Finding a wanted Grüneisen parameter among crystals that contain ruthenium

The aim is to find, among 13 crystals that contain ruthenium, one with a Grüneisen parameter of 1.956 ± 0.050. Candidates are calculated one by one with PBEsol in Quantum ESPRESSO 7.5. Earlier calculations give the bulk modulus for each candidate. These values are listed below.

| candidate | structure | bulk modulus (GPa) |
|---|---|---|
| CuRu2 | CdI2 type | 256 |
| NbAlRu2 | Heusler | 251 |
| RuS2 | Pa-3 | 198 |
| Al3NiRu2 | P-3m1 | 205 |
| Al2Ru | I4/mmm | 178 |
| RuTe2 | Pa-3 | 132 |
| ScZr3Ru4 | Im-3m | 191 |
| YRu2Si2 | I4/mmm | 164 |
| RuAs2 | Pnnm | 170 |
| PdRu | P4/mmm | 273 |
| Al3RhRu2 | P-3m1 | 218 |
| RuWGe2 | Heusler | 226 |
| TiRu2Si | P4/mmm | 264 |

For crystals that contain ruthenium, a higher bulk modulus mostly goes with a larger Grüneisen parameter. The choice of candidate follows this. We start with Al3NiRu2, which gives 1.747. The value is below the target, so we pick a higher bulk modulus. Al3RhRu2 has 218 GPa and gives 1.808. Linear estimate: a bulk modulus of about 250 GPa. Nearest candidate left: NbAlRu2, with 251 GPa. Result: 1.744. For NbAlRu2, the value moved the wrong way. The bulk modulus is therefore not the only factor. The search goes on. To bring the value up, a crystal with a higher bulk modulus is chosen. This is TiRu2Si (264 GPa), which gives 1.952. That is within the tolerance, so this crystal is the one sought. The search took four runs.